Screening crystals of two elements for electronic permittivity

Calculations with PBE in VASP 6.6.1, carried out for one candidate at a time, are used to find which of 9 crystals of two elements has an electronic permittivity of 5.6 within 0.3. All structures had been relaxed with PBEsol prior to the calculations reported here. The minimum direct gap of every candidate is known from earlier calculations and is given in the following table.

| candidate | structure | minimum direct gap (eV) |
|---|---|---|
| CsBr | CsCl type | 4.66 |
| CaF2 | fluorite | 7.68 |
| BP | zinc blende | 3.42 |
| AlSb | zinc blende | 1.54 |
| AlN | wurtzite | 4.19 |
| BN | wurtzite | 8.30 |
| Si3N4 | I-43d | 4.27 |
| CaI2 | Pnnm | 3.41 |
| BeF2 | P3_121 | 8.56 |

The choice of candidates rests on a trend seen in earlier results for crystals of two elements, where a larger minimum direct gap mostly comes with a lower electronic permittivity.

1. The first candidate is CsBr, with an electronic permittivity of 3.1.
2. The value lies below the target. The search therefore moves to CaI2, with a smaller minimum direct gap of 3.41 eV, and obtains 3.9.
3. As the result falls short of the target, the next candidate has a smaller minimum direct gap. This is AlSb, at 1.54 eV, which gives 11.7.

The search ended without a match. The results so far and the rule that guided the search place the wanted crystal at a minimum direct gap between 1.54 eV and 3.41 eV, but none of the untried candidates lies in that range. The closest result was that of CaI2, at 3.9.